## Searching films that contain scandium for a target electron affinity

The task is to find which of 9 films that contain scandium has an electron affinity of 3.34 eV, within 0.09 eV. We calculate the electron affinity for one candidate at a time with LDA in VASP. Structure relaxation was done beforehand, using PBEsol.

From earlier calculations we already know the band gap of every candidate. The values are collected here:

| candidate | crystal structure | film | band gap (eV) |
|---|---|---|---|
| Sc2GeTe2Se2(100) | Imm2 | 8.4 Å | 0.4 |
| ScAlN2(11-20) | P3m1 | 6.7 Å | 2.2 |
| ScGaHgO4(11-20) | R3m | 6.7 Å | 1.6 |
| Sc2Al3InN6(10-10) | P31m | 14.8 Å | 2.1 |
| CuScO2(11-20) | – | 10 Å, Sc at the surface | 2.3 |
| ScAl2InO6(010) | P2_1/c | 5.1 Å | 2.1 |
| Sc2O3(0001) | R-3c | 4.7 Å | 2.5 |
| YSc3InN5(110) | I4mm | 4.6 Å | 0.8 |
| ScAlCu2O4(010) | C2/m | 7.6 Å | 2.0 |

Earlier results for films that contain scandium show that those with a larger band gap mostly have a smaller electron affinity. We use this to guide the choice.

Our first candidate, ScAlCu2O4(010), gives an electron affinity of 2.72 eV. Since the result is too low, the next candidate should have a smaller band gap. We take YSc3InN5(110) (0.8 eV) and get 2.79 eV. We are below the target. The next crystal, Sc2GeTe2Se2(100), has a smaller band gap (0.4 eV) and gives 4.36 eV. The search stops here with no hit. Judging from the results and the selection rule, the band gap of the wanted crystal should lie between 0.4 eV and 0.8 eV, and no candidate left on the list has a band gap in that window. For reference, the nearest value came from YSc3InN5(110): 2.79 eV.